This memo reports a search for the share of Mg replaced by Zn at which MgO (rock salt) has a static permittivity of 18.51, to within 1.00. All runs use PBE in VASP. Runs are available only at 0, 25, 50, 75 and 100 %.

First, at 25 %: 13.78. The result falls short of the target, and a single run cannot tell which way to move. At 0 %, the second run gives 10.65.

Wrong direction. Moving to 75 %, on the other side, gives 23.04. A straight line through the last two runs reaches the target at about 48 %. The nearest available setting is 50 %, which gives 17.82. This lies within tolerance of the target of 18.51, and the search ends after four runs.